Using r2SCAN in VASP 6.6.1, we look for the biaxial strain in the (010) plane at which ZrTiSi4 (F222) reaches a mean nearest-neighbour distance of 2.590 Å, allowing a deviation of 0.004 Å. We cannot choose the setting freely, because runs are possible only at -1.6, -0.8, 0, +0.8 and +1.6 %.

At +0.8 %, the starting point, the result is 2.616 Å.
As stretching a crystal usually moves its atoms apart, and the present value is too high, the search moves towards 0 %. With this setting we obtain 2.596 Å.
That step was not large enough, although the direction was correct. At -1.6 %, further along, the result is 2.560 Å.
The target thus lies between the results at -1.6 % and 0 %, so the next run is at -0.8 %, between the two. It gives 2.578 Å.
The search therefore ends without a setting that reaches the target within the tolerance. The results for -0.8 % and 0 %, which sit next to each other in the range, bracket the target of 2.590 Å, but both lie outside the tolerance. The best we can report is 0 %, with 2.596 Å, and a linear interpolation places the target at roughly -0.27 %.